# Which of the crystals of four elements has the wanted transverse speed of sound

The question is which of 13 crystals of four elements has a transverse speed of sound of 2.264 km/s, within 0.100 km/s. The transverse speed of sound is calculated for one candidate at a time with PET-OMat-S in UPET.

The following table shows the mean nearest-neighbour distance of the candidates, as obtained in earlier calculations.

| candidate | structure | mean nearest-neighbour distance (Å) |
|---|---|---|
| CrCdTeSe | R3m | 2.641 |
| K2CuPbBr6 | Fm-3m | 2.887 |
| CdPb2Te2Se | P-3m1 | 3.096 |
| ZnSnSeS | P4/mmm | 2.779 |
| TiCoNi3Si10 | R3m | 2.338 |
| Y2ScAlN4 | R-3m | 2.277 |
| Hf8Al4CN3 | P-3m1 | 2.426 |
| Ta2W2CN3 | Imm2 | 2.206 |
| NbCo4Ir2W | Amm2 | 2.580 |
| MgAu2SiS4 | Pmn2_1 | 2.242 |
| Ti5Nb2NiSi8 | Pm | 2.467 |
| Zn2SiGeP4 | I-4 | 2.309 |
| FePtSiGe | P2_1 | 2.354 |

Earlier results for crystals of four elements show that those with a larger mean nearest-neighbour distance mostly have a lower transverse speed of sound. This guides the choice of the next candidate.

1. First candidate: Ti5Nb2NiSi8, with a transverse speed of sound of 3.247 km/s.
2. Above target. The next choice is ZnSnSeS, with a larger mean nearest-neighbour distance of 2.779 Å, giving 2.263 km/s.

The search is complete after two runs, since this crystal is the one that was looked for.